Setting the mean nearest-neighbour distance of BaSn2PbF8 (single layer) by biaxial strain in its plane

For BaSn2PbF8 (single layer), the biaxial strain in its plane is varied until the mean nearest-neighbour distance equals 2.2515 Å within 0.0010 Å. Each run is a PBE calculation in GPAW 26.7.0. The set of permitted settings is -1.5, 0, +1.5 and +3 %. Runs outside this set are not possible.

Run 1 at 0 %: 2.2419 Å. The current value is too low. Since stretching a crystal usually moves its atoms apart, the next run uses +1.5 %. It gives 2.2516 Å. The result meets the target of 2.2515 Å within tolerance. The search ends after two runs.